Screening crystals that contain rhodium by density of states near the Fermi level

I have 10 crystals that contain rhodium to choose from and want one with a density of states near the Fermi level of 0.381 states/eV per atom, within 0.030 states/eV per atom. The density of states near the Fermi level is calculated with PBEsol in the unnamed code, candidate by candidate.

I do not need to calculate the mean atomic mass. It is known for all candidates and listed here.

\begin{tabular}{lr}
\hline
candidate & mean atomic mass (u) \\
\hline
CuAgRh (P3m1) & 91.44 \\
SrRhAs (P6\_3/mmc) & 88.48 \\
Ti2PtRh (P4/mmm) & 98.43 \\
NiAgRh2 (I4/mmm) & 93.10 \\
PtRhRu2 (I4/mmm) & 125.03 \\
Al2RhMo (P4/mmm) & 63.21 \\
Ni5RhMo2 (Amm2) & 73.53 \\
Al3NiCuRh (Amm2) & 51.02 \\
ErRh3C (Pm-3m) & 97.60 \\
Rh2B (Pnnm) & 72.21 \\
\hline
\end{tabular}

Earlier results on crystals that contain rhodium link a higher mean atomic mass to a higher density of states near the Fermi level in most cases, and I rely on that when picking candidates. I begin the search with Ti2PtRh and obtain a density of states near the Fermi level of 1.204 states/eV per atom. To bring the value down, I go to a crystal with a lower mean atomic mass: Al3NiCuRh (51.02 u). It gives 0.362 states/eV per atom. I have found a match: Al3NiCuRh gives 0.362 states/eV per atom, which meets the target. This took two runs.